Among 10 crystals that contain silicon, which one has a band gap of 3.98 eV to within 0.20 eV? I find out by calculating candidates one by one with SCAN, in VASP. The structures used here had been relaxed beforehand with PBEsol, not with the method of the calculations themselves.

For every candidate I already have the mean atomic mass, as the following table shows.

| candidate | structure | mean atomic mass (u) |
|---|---|---|
| Si10Ge5Sn | P1 | 47.67 |
| Ti2W2Si3Ge | Pmm2 | 77.54 |
| SiC7 | P3m1 | 14.02 |
| SiGeSn2O6 | R3 | 43.41 |
| MgSiN2 | I-42d | 20.10 |
| HfWSi4Sn2O16 | P-4m2 | 40.34 |
| TiMo2Si6 | C222 | 45.36 |
| NiSi2 | fluorite | 38.29 |
| SiO2 | P4_2/mnm | 20.03 |
| Ni2SiGe | Pmn2_1 | 54.53 |

The choice is guided by a trend seen earlier for crystals that contain silicon. Where the mean atomic mass is higher, the band gap is mostly smaller.

For Ni2SiGe, the first candidate, the result is 0.00 eV. To bring the value up I take SiO2, whose mean atomic mass of 20.03 u is lower. It yields 6.23 eV. The linear estimate through the last two points is a mean atomic mass of 32.49 u. The nearest candidate still open is NiSi2, with 38.29 u. The result is 0.00 eV. Drawing a straight line through the two latest results, I expect the target at a mean atomic mass of roughly 26.62 u. Among those left, MgSiN2, at 20.10 u, is nearest, and I obtain 4.03 eV. With this result the crystal matches the target, and I stop.